The target is a minimum direct gap of 3.440 eV, within 0.100 eV. There are 9 crystals of space group Pmmn to choose from. Candidates are calculated one by one, using r2SCAN in VASP. Before these calculations, the structures were relaxed. The method for that step was PBE. For each candidate, the mean atomic mass is known in advance. It is shown below.

```
candidate  mean atomic mass (u)
CaTi2O5                      27
CdPbTeS                     120
ZnPbTeS                     108
HfTiO4                       48
GePbTeS                     110
ScInN2                       47
ZrHfO4                       56
ZrHfS4                       66
ZrHfSe4                      98
```

For crystals of space group Pmmn, earlier results link two properties. When the mean atomic mass is higher, the minimum direct gap is mostly smaller. The search follows this trend.

HfTiO4 is calculated first. The result is 2.625 eV. The result is below the target. A crystal with a lower mean atomic mass is needed. CaTi2O5 has a mean atomic mass of 27 u, and it gives 3.438 eV. The search ends here. This crystal is the one sought.